## In-plane stress of Li3LaBi2 (P-3m1) as a function of biaxial strain in the (0001) plane: locating a target value

The aim is to find the biaxial strain in the (0001) plane at which the in-plane stress of Li3LaBi2 (P-3m1) reaches -2.03 GPa, to within 0.20 GPa. This is answered with r2SCAN+D3(BJ)-ATM calculations in the unnamed code. Calculations can be run only at the following settings: -2, -1, +1 and +2 %.

A first calculation at +2 % returns 1.76 GPa. The value so far is too high. Since more stretching needs more tensile stress, the next setting lies on the side this indicates, and -1 % gives -0.99 GPa. A straight line through the last two runs reaches the target at about -2.1 %. The nearest available setting is -2 %, which gives -2.05 GPa. That lies within tolerance of the target of -2.03 GPa, and the search stops after three runs.